# Searching films that contain selenium for the desired ionisation energy

This section follows a search through 9 films that contain selenium for an ionisation energy of 6.3 eV, with a tolerance of 0.1 eV, where each candidate was calculated in turn with r2SCAN+rVV10 in VASP. The geometries were taken from an earlier relaxation with PBE.

Previous calculations supply the band gap for all candidates, listed in the table that follows.

```
candidate         crystal structure                    film  band gap (eV)
Zn4TeSe2S(11-20)               P3m1                   8.2 Å          2.309
SiSnSeO3(100)                     –  9 Å, Se at the surface          0.552
Zn4SeS3(010)                     Cm                   9.8 Å          2.635
Cd2SeS(11-20)                   R3m                   8.6 Å          1.865
SnPb4SeS4(100)                 I4mm                   8.5 Å          1.402
Cs2Se3(100)                  Cmc2_1                  16.2 Å          1.082
Ca3Se2S(11-20)                P-6m2                  10.2 Å          2.528
BaAg2SnSe4(010)                I222                  11.6 Å          1.325
Pb2SeS(11-20)                  R-3m                   8.6 Å          1.522
```

Since earlier results for films that contain selenium mostly pair a larger band gap with a higher ionisation energy, candidates were chosen with this in mind. The first calculation, for SiSnSeO3(100), gives an ionisation energy of 5.3 eV. The value is too low, which points to a crystal with a larger band gap, and Pb2SeS(11-20), whose band gap is 1.522 eV, yields 4.9 eV. The result for Pb2SeS(11-20) moved away from the target, against the rule of thumb, so the band gap is evidently not all that counts. The search goes on. As the result falls short of the target, Zn4SeS3(010), with a larger band gap of 2.635 eV, is calculated next and gives 6.2 eV. This is the crystal that was sought, and the search ends here.